# Search over strain along [001] under uniaxial stress for a target density of TiTa3VC5 (I4mm)

For TiTa3VC5 (I4mm), I searched for the strain along [001] under uniaxial stress that brings the density to 10.866 g/cm³ ± 0.008 g/cm³. All runs used MACE-MPA-0 in MACE. Calculations can be carried out at 0, +0.75, +1.5 and +2.25 % and at no other setting.

At +0.75 %, the first result was 10.921 g/cm³. The value so far is too high. Since stretching a crystal usually lowers its density, I moved to +1.5 %, which gave 10.866 g/cm³. The result lies within the tolerance of the target, so no further runs are needed.